### Adjusting biaxial strain in the (0001) plane to set the strain normal to the plane of NbP (WC type)

For NbP (WC type), the biaxial strain in the (0001) plane giving a strain normal to the plane of 1.169 %, within 0.100 %, was sought. The runs used PBEsol in GPAW. Runs were available for -1.5, -0.75, +0.75 and +1.5 %, and only for these.

At +1.5 %, the starting point, the result was -1.121 %.

It is known that a crystal that is stretched in a plane usually gets thinner across it. With the value too low, -0.75 % was chosen next and gave 0.561 %.

The straight line through the last two points crossed the target at about -1.56 %. At -1.5 %, the nearest setting, the result was 1.144 %.

This lay close enough to 1.169 %, and the search was ended after three runs.